Adjustment of the density of NbN (NiAs type) by strain along [11-20] under uniaxial stress

The following runs, performed with PET-OMat-S in UPET, seek the strain along [11-20] under uniaxial stress that brings the density of NbN (NiAs type) to 8.066 g/cm³, with a tolerance of 0.008 g/cm³. Calculations are available only at the following settings: -1.5, 0, +1.5 and +3 %.

Starting at 0 %, the value obtained is 8.121 g/cm³.

So far the result is too high. It is known that stretching a crystal usually lowers its density. The search therefore moves to +3 %, which yields 8.014 g/cm³.

From the last two runs, a linear estimate puts the target at about +1.5 %. Of the settings available, +1.5 % lies closest, and there the result is 8.066 g/cm³.

With this result inside the tolerance, the search is complete after three runs.